Goal: find the pressure at which InAgMo2O8 (I-4) has a minimum direct gap of 0.73 eV (±0.01 eV). All runs used PBEsol in GPAW. All structures had been relaxed with PBE before these runs. Runs are only available at 0, 5, 10, 15 and 20 GPa.

I started at 0 GPa and got 0.80 eV. The value from the first run, at the edge of the available settings, is too high. That leaves one direction only, and 10 GPa gives 0.73 eV. That is close enough, so the search stops after two runs.